The following question is considered: which of 11 crystals that contain bismuth has an effective electron mass of 0.59 mₑ, within 0.03 mₑ? The effective electron mass is obtained with GLLB-SC in GPAW, one candidate after another. The structures used here had previously been relaxed with PBE.

The band gap of each candidate is known from earlier calculations and is listed in the table below.

| candidate | structure | band gap (eV) |
|---|---|---|
| GaBiSb2Se6 | P1 | 2.172 |
| KLi6BiO6 | R-3m | 3.376 |
| BaSrMg4Bi4 | P-3m1 | 1.317 |
| AlBiO3 | R3m | 5.011 |
| BiSbSe3 | Cc | 1.490 |
| Ag6BiSbSe6 | R3 | 1.522 |
| BiVO4 | I4_1/amd | 3.881 |
| Li3Bi | P6_3/mmc | 1.235 |
| AlBiO3 | R32 | 2.682 |
| Bi2TeS2 | I4_1md | 2.658 |
| K2AgBi | Cmcm | 2.008 |

The choice is guided by a trend seen in earlier results for crystals that contain bismuth: among them, a larger band gap mostly goes with a larger effective electron mass.

For the first candidate, K2AgBi, the calculation gives 0.21 mₑ.

To raise the result, a crystal with a larger band gap is required, and KLi6BiO6, with 3.376 eV, is selected. It gives 0.68 mₑ.

If the last two results are joined by a straight line, the target corresponds to a band gap of about 3.114 eV. Among the remaining crystals, AlBiO3 (R32), at 2.682 eV, lies nearest. It yields 0.67 mₑ.

To lower the result, a crystal with a smaller band gap is required, and Bi2TeS2, with 2.658 eV, is selected. It gives 0.93 mₑ.

Against the expectation from the rule of thumb, the value for Bi2TeS2 lies further from the target. It follows that the band gap is not all that matters, and further candidates are examined. To lower the result, a crystal with a smaller band gap is required, and GaBiSb2Se6, with 2.172 eV, is selected. It gives 0.60 mₑ.

The result lies within the tolerance of the target, so this is the crystal that was looked for, and the search is concluded after five runs.